At which biaxial strain in the (001) plane does the mean nearest-neighbour distance of Ta3W2C5 (C2/m) reach 2.1280 Å, within 0.0020 Å? PBEsol calculations in GPAW answer this. Runs can be done only at -4.5, -3, -1.5 and 0 %.

We start at 0 % and obtain 2.1771 Å. The value so far is too high. Since stretching a crystal usually moves its atoms apart, the next setting is -1.5 %, which gives 2.1673 Å. The change helped but was not enough. At -3 %, further along, the result is 2.1467 Å. From a straight line through the last two points, the target lies at about -4.4 %. At -4.5 %, the nearest available setting, the run gives 2.1288 Å. That meets the target 2.1280 Å within the tolerance. Search complete after four runs.